The aim was to find the share of Cl replaced by Br at which MgZnCl4 (C2/m) attained a mean nearest-neighbour distance of 2.4810 Å within 0.0080 Å. Calculations were performed with PET-OMat-S+D3(BJ) in UPET 0.3.1. Only the settings 0, 37.5, 75 and 100 % were available for the calculations.

The starting point was 37.5 %, with a result of 2.5184 Å. With the value above the target and only one run available, the direction was unknown. A second run at 0 % gave 2.4797 Å. This value fell within the tolerance, so the search was concluded after two runs. Interpolating between the runs gave about 1.3 % as the setting for exactly 2.4810 Å.